This search looks among 10 crystals with the spinel structure that contain oxygen for one whose shear modulus equals 48 GPa, within 1 GPa. Candidates are calculated one after the other with r2SCAN in the unnamed plane-wave code.

Before the search begins, the mean nearest-neighbour distance of each candidate is taken from earlier calculations and listed in the table that follows.

| candidate | mean nearest-neighbour distance (Å) |
|---|---|
| ZnAl2O4 | 1.92 |
| MgIn2O4 | 2.07 |
| Zn2SnO4 | 2.01 |
| Sc2ZnO4 | 2.05 |
| Mg2SnO4 | 2.00 |
| ZnGa2O4 | 1.98 |
| In2CdO4 | 2.19 |
| ZnIn2O4 | 2.07 |
| MgRh2O4 | 2.01 |
| MgCo2O4 | 1.92 |

In earlier results for crystals with the spinel structure that contain oxygen, the shear modulus mostly falls as the mean nearest-neighbour distance rises, so that a larger mean nearest-neighbour distance goes with a lower shear modulus. The candidates are chosen accordingly.

The first crystal to be calculated is ZnAl2O4, and the result is 110 GPa. The result is above the target. The search therefore moves to a crystal with a larger mean nearest-neighbour distance, In2CdO4 (2.19 Å), which gives 48 GPa. The search is complete after two runs, because this crystal matches the target within the tolerance.